**Searching crystals that contain indium for a wanted band gap**

Goal: find a crystal among 13 crystals that contain indium with a band gap of 2.037 eV ± 0.100 eV. Each candidate gets its own HSE06 run in VASP 6.6.1. All structures come from an earlier relaxation with PBEsol. Here is the known mean atomic mass for every candidate:

| candidate | structure | mean atomic mass (u) |
|---|---|---|
| GaInSbP | R3m | 84.32 |
| ScGaIn2O6 | P-6m2 | 44.03 |
| YInTeSe | R3m | 102.57 |
| Ga3InSb4 | P-43m | 101.38 |
| InPS2 | P-6m2 | 52.48 |
| LaSc2InO6 | R3 | 43.96 |
| Sc2AlInN4 | P4/mmm | 35.97 |
| In2BSbAs2 | Imm2 | 85.34 |
| ScInCu2O4 | P312 | 43.86 |
| InCuAsCl | R3m | 72.18 |
| Ga4InAs5 | I-4m2 | 76.83 |
| Al2InSbAs2 | Imm2 | 73.40 |
| Na3ScIn2S6 | C2/m | 44.66 |

The choice leans on earlier results for crystals that contain indium, where a higher mean atomic mass has mostly meant a smaller band gap.

1. YInTeSe goes first and comes out at 0.511 eV.
2. Too low. Going to a lower mean atomic mass, I picked Al2InSbAs2 (73.40 u), which gives 1.400 eV.
3. A straight line through the last two results puts the target at a mean atomic mass of about 52.50 u. Among the remaining candidates, InPS2 comes nearest, at 52.48 u. It gives 0.000 eV.
4. With InPS2, the result moved off target despite its mean atomic mass. The search goes on. Since the value is too low, the next candidate should have a lower mean atomic mass. We take Sc2AlInN4, with 35.97 u, which gives 1.999 eV.

That matches the target of 2.037 eV, and the search is done after four runs.